The question is which of 13 crystals that contain aluminium has a minimum direct gap of 3.870 eV, within 0.100 eV. The minimum direct gap is calculated with PBE0@PBE in GPAW 26.7.0, one candidate at a time. The geometries come from a prior relaxation with PBEsol. Known mean atomic masses of the candidates:

```
candidate,structure,mean atomic mass (u)
AlN,zinc blende,20.5
Al2GaInO6,Cm,33.5
GaAlN2,Pmc2_1,31.2
Al2InN3,Cc,35.1
Y2AlN3,I4/mmm,41.1
AlInP2,P-4m2,50.9
GaAlN2,R3m,31.2
Mg2TaAlO6,Fm-3m,35.3
AlInP2,P3m1,50.9
MgAl3GaCdO8,R3m,29.7
Al3GaAs2N2,P-4m2,41.1
InAlN2,R-3m,42.5
Y2AlN3,P6_3mc,41.1
```

The choice of candidates relies on earlier results for crystals that contain aluminium. There, the minimum direct gap mostly falls as the mean atomic mass rises. Those with a higher mean atomic mass mostly have a smaller minimum direct gap. Run 1: AlInP2 (P3m1). Result: 3.059 eV. The result falls short. The search moves to a lower mean atomic mass. The candidate is Y2AlN3 (I4/mmm), at 41.1 u. The result is 2.439 eV. Y2AlN3 (I4/mmm) did not bring the result closer. The mean atomic mass is only a rough guide. Since the value is too low, GaAlN2 (Pmc2_1) follows. Its mean atomic mass of 31.2 u is lower. The calculation gives 5.022 eV. Linear estimate: mean atomic mass of about 35.6 u. Nearest remaining candidate: Mg2TaAlO6, at 35.3 u. Result: 3.881 eV. This crystal is the one sought. The search ends after four runs.